### Determination of the biaxial strain in the (0001) plane yielding a specified maximum zone-centre phonon frequency without LO shift for ZrSe2 (CdI2 type)

Calculations with PBE+D3(BJ) in VASP were used to find the biaxial strain in the (0001) plane at which ZrSe2 (CdI2 type) attains a maximum zone-centre phonon frequency without LO shift of 243 cm⁻¹, within 1 cm⁻¹. The settings available for the runs are limited to -1, 0, +1 and +2 %.

At 0 %, the first calculation yielded 248 cm⁻¹. As the value was too high and the direction of change was not yet known, a second run was made at +2 %. It gave 237 cm⁻¹.

A linear estimate from the last two runs places the target near +0.9 %. The run was made at +1 %, the closest setting available, and gave 243 cm⁻¹. As this falls within the tolerance, no further settings were examined.